# The pressure at which YNiSb (half-Heusler) reaches a desired mean nearest-neighbour distance

To find where the mean nearest-neighbour distance of YNiSb (half-Heusler) comes to 2.6907 Å, within 0.0010 Å, we vary the pressure and calculate each setting with PBEsol in VASP. We can compute the crystal only at 0, 1, 2 and 3 GPa.

We start at 0 GPa and obtain 2.7152 Å.

The value so far is too high. Since pressure usually brings the atoms closer together, the next run moves to 2 GPa, which gives 2.6984 Å.

A linear estimate places the target around 2.9 GPa. We take the nearest setting, 3 GPa, and obtain 2.6903 Å.

This one is within the tolerance, and the search finishes.